# Matching a target volume per atom within a set of crystals of space group P-43m

The task is to identify, among 9 crystals of space group P-43m, a crystal whose volume per atom equals 23.2 Å³ within 0.5 Å³. Calculations are performed with PET-MAD-S 1.6 in UPET for one candidate at a time.

The following table lists the mean atomic mass of each candidate, which is already known.

```
candidate  mean atomic mass (u)
Sn7C                        105
Sn5C3                        79
Ge5C3                        50
Ga4Sb3N                      82
Zn3CdS4                      55
Al4SbAs3                     57
Si5C3                        22
Mg4HfN4                      37
Cu4I3Br                      89
```

In earlier results for crystals of space group P-43m, those with a higher mean atomic mass have mostly shown a larger volume per atom too, and the selection of candidates relies on this.

The first candidate is Sn5C3, for which the volume per atom comes out as 20.2 Å³.

The result is below the target, so we continue with Cu4I3Br, a candidate with a higher mean atomic mass (89 u), and obtain 26.1 Å³.

The straight line through the last two results hits the target near 84 u in mean atomic mass. Of the crystals left, Ga4Sb3N is nearest, with 82 u. It comes out at 23.5 Å³.

The crystal therefore matches the target within the tolerance and is the one the search was looking for.